A crystal with the target density among crystals that contain oxygen

Which of 14 crystals that contain oxygen has a density of 3.66 g/cm³, within 0.20 g/cm³? To answer this, I calculated the density of one candidate after another with PBE in Quantum ESPRESSO. For all candidates, the mean atomic mass is known beforehand. The values are listed below.

```
candidate         structure  mean atomic mass (u)
GeO2                 P6_422                  34.9
Li5In3O4               C2/m                  36.9
Ba2TaMnO6            P4/mmm                  60.7
Cu2ReMoO6               R-3                  50.5
CaTiO3                  R3m                  27.2
Rb2Al2SO3              R-3m                  38.1
GaInO2             P6_3/mmc                  54.1
Na3InO2                Pmmm                  36.0
LuTaO4                 Cmmm                  70.0
TaAlO4               Cmc2_1                  45.3
CuSO4                 F-43m                  26.6
TlBiSeO                C2/m                 127.1
SrNbO3     cubic perovskite                  45.7
K4BiSbO5               Amm2                  51.6
```

Among crystals that contain oxygen, a higher mean atomic mass has mostly gone with a higher density in earlier results, and I chose candidates accordingly.

The density of GaInO2, the first candidate, is 6.80 g/cm³.

Since the result exceeds the target, the next candidate has a lower mean atomic mass. I took CaTiO3 (27.2 u) and obtained 3.80 g/cm³.

That is within the tolerance of the target, and I stopped the search at this crystal.